At which thickness of a hydrogen-capped film with (10-10) faces does the band gap of SiC (wurtzite) reach 3.730 eV, within 0.040 eV? Calculations with HSE06@PBE in GPAW answer this. The crystal structures were relaxed beforehand with PBE, a different method from the one used for these values. Calculations are available only at the following settings: 5.4, 8, 10.7 and 13.4 Å.

A first run at 13.4 Å yields 3.601 eV.

Since the first run already sat at one end of the range of settings and its value was too low, the remaining candidates all lie on one side of it. Of these, 10.7 Å comes next, and it gives 3.741 eV. The result lies within the tolerance, so no further runs are needed.